Calculations with G0W0@PBE in VASP are used to track down the biaxial strain in the (0001) plane at which the band gap of Si3SnC4 (P3m1) comes to 2.059 eV, allowing a margin of 0.040 eV. These calculations started from structures already relaxed with PBEsol. Because runs can only be performed at -3, 0, +1.5 and +3 %, the question comes down to choosing among these settings.

A first calculation at 0 % yields 1.721 eV.

That is too low, but a single run does not reveal which way to go, so a second run follows at -3 %. It gives 1.255 eV.

A linear estimate from the last two runs points to roughly +2.2 %, so the next run uses the nearest available setting, +1.5 %, and yields 1.899 eV.

A straight line through the last two runs reaches the target at about +2.6 %. The nearest available setting is +3 %, which gives 2.033 eV.

This result is close enough to the target of 2.059 eV, and the search stops.